For In2AsP (R3m), the biaxial strain in the (10-10) plane is varied until the volume per atom comes to 26.5 Å³ within 0.1 Å³, with each run calculated by r2SCAN in GPAW. For now, the runs are limited to the settings -1.5, 0, +1.5 and +3 %.

A first run at 0 % comes out at 27.0 Å³.

So far the result is too high. It is known that stretching a crystal usually gives it more volume. Following this, the search moves to -1.5 % and obtains 26.5 Å³.

With this result inside the tolerance, no further runs are needed.